Calculations with rev-vdW-DF2 in VASP are used to locate the biaxial strain in the (010) plane at which the mean nearest-neighbour distance of MoSnS4 (Pmma) equals 2.4489 Å to within 0.0008 Å. Runs are available only at -0.8, 0, +0.8 and +1.6 %.

The first run, at +1.6 %, gives 2.4545 Å.

Because stretching a crystal usually moves its atoms apart, a value that is too high calls for a move toward 0 %. That run gives 2.4437 Å.

A straight line through the last two runs reaches the target at about +0.77 %. The nearest available setting, +0.8 %, gives 2.4490 Å.

This meets the target: at +0.8 %, the value is 2.4490 Å, after three runs.